Which of 13 films that contain sodium has an ionisation energy of 2.466 eV, within 0.200 eV? We calculate the ionisation energy with PBE in Quantum ESPRESSO, one candidate at a time. The table lists the band gap of every candidate, taken from earlier calculations.

```
candidate         crystal structure                    film  band gap (eV)
NaSbSeS(11-20)                  R3m                   4.1 Å           1.87
NaAgO(110)             half-Heusler                   4.0 Å           0.72
NaNbS2(10-10)              P6_3/mmc                   5.9 Å           0.21
Na2BiSbO4(100)                   C2                  14.7 Å           1.52
NaYO2(11-20)                   R-3m                   3.4 Å           2.60
Na2LiF3(10-10)                P-3m1                   5.5 Å           5.70
Na2PdAs2(100)                  Cmcm                   6.0 Å           0.34
Na3Ag2Cl5(11-20)               R-3m                   4.0 Å           3.04
Na6Ca2HgO6(110)                   –  7 Å, Ca at the surface           0.69
Na2Se(110)             antifluorite                  14.5 Å           1.93
NaS(10-10)                    P-62m                  17.7 Å           0.35
RbNaTiF6(110)                 F-43m                  12.0 Å           4.39
RbNaHI(110)                    P4mm                   6.1 Å           3.19
```

Earlier results for films that contain sodium show a trend: the band gaps and ionisation energies mostly rise together. This trend steers the choice of the next candidate. The first candidate is Na2LiF3(10-10), with an ionisation energy of 7.489 eV. That is too high, so the next candidate has a smaller band gap: Na6Ca2HgO6(110), at 0.69 eV. It gives 2.482 eV. The value falls within the tolerance, which makes this the crystal the search looks for.